### Finding a crystal of the desired formation energy among crystals that contain niobium

In this section, 9 crystals that contain niobium were searched for one with a formation energy of -0.730 eV/atom to within 0.100 eV/atom. The runs were made one after another with MACE-MPA-0 in MACE 0.3.16. The mean nearest-neighbour distance of each candidate was known from earlier calculations and is listed in the following table.

| candidate | structure | mean nearest-neighbour distance (Å) |
|---|---|---|
| TaNb3C4 | Pmmm | 2.237 |
| TaNb4VC2N4 | Cm | 2.212 |
| Nb6GaIn | Pm-3 | 2.664 |
| Ba2NbSnO6 | I4/m | 2.251 |
| TiNbO4 | Pmn2_1 | 2.004 |
| La3YTa2Nb2O16 | C2 | 1.993 |
| TiNb3SiC3 | P3m1 | 2.255 |
| LuNbO4 | I4_1/a | 1.969 |
| Nb2W3 | C2/m | 2.766 |

Previous results had indicated that, among crystals that contain niobium, a larger mean nearest-neighbour distance usually meant a higher formation energy, and candidates were chosen with this in view.

For Nb6GaIn, the first candidate, the formation energy was -0.094 eV/atom.

The result exceeded the target, and a candidate with a smaller mean nearest-neighbour distance was chosen, TiNb3SiC3 at 2.255 Å. This gave -0.653 eV/atom.

With this, the crystal in question had been found, and the search concluded.